Here we look for a biaxial strain in the (100) plane that brings the density of HfTi5N6 (C2/m) to 6.880 g/cm³. The tolerance is 0.030 g/cm³. The runs use r2SCAN in the unnamed code. Keep the available settings in mind. They are -2.4, -1.2, 0, +1.2 and +2.4 %, and nothing in between.

Our first setting is −1.2 %. It gives 7.147 g/cm³. With the value too high, we look to what we know: stretching a crystal usually lowers its density. This points to +1.2 %, which gives 6.888 g/cm³. The search ends here, after two runs, since this result meets the target within the tolerance.